**Solution: tuning the band gap of Ge3N4 (P6_3/m) through the biaxial strain in the (0001) plane**

Here I determine the biaxial strain in the (0001) plane at which Ge3N4 (P6_3/m) reaches a band gap of 3.3 eV, within 0.1 eV, by calculation with PBE0@PBE in GPAW. I took the crystal structures from earlier relaxations with PBE. I can only carry out calculations at -1, 0, +1 and +2 % and at no other setting.

A first run at 0 % yields 3.9 eV. Too high. I need a second run to see which way to move, and at -1 % I obtain 4.1 eV. The last step went the wrong way, so I try +2 % on the other side. It gives 3.4 eV. That is close enough to the target of 3.3 eV, and I stop.